We look for a minimum direct gap of 0.88 eV, to within 0.20 eV, among 14 crystals of three elements, calculating the candidates one by one with HSE06 in VASP 6.6.1. Before these calculations, the structures were relaxed with a different method, PBEsol.

The mean atomic mass of each candidate is already known and is listed below.

```
candidate	structure	mean atomic mass (u)
YInN2	R3m	58
Cd2TeS	R3m	96
SrZrO3	R3m	45
Ca3PbO	Pm-3m	69
K2PdCl4	P4/mmm	47
In2AsP	Pmm2	84
TiPtSn	half-Heusler	121
La5AlO9	R3	58
Al2In3P5	I-4m2	55
V3Ga3N8	Pm	34
GeSnO4	P6_3	43
Ag2GeS3	Cc	64
Mg2GeO4	P-3m1	26
TiSO	P2_13	32
```

Among crystals of three elements, a higher mean atomic mass has mostly gone together with a smaller minimum direct gap in earlier results. This helps us decide which candidate to try. We start with Mg2GeO4, which gives 5.33 eV. That is too high, so next comes a crystal with a higher mean atomic mass: Cd2TeS, whose mean atomic mass is 96 u. It gives 0.92 eV. The value agrees with the target within the tolerance, and the search is complete after two runs.